At which biaxial strain in the (0001) plane does the band gap of Al3GaO6 (R3) reach 4.95 eV, within 0.03 eV? We answer this with calculations using PBEsol in VASP. For this question, the set of allowed settings is fixed: -1, 0, +1 and +2 %.

Starting at 0 %, the calculation gives 4.77 eV. This is too low. One run does not show which direction to go, so a second run is made at −1 %. It gives 4.95 eV. This lies within the tolerance around the target, and the search is complete after two runs.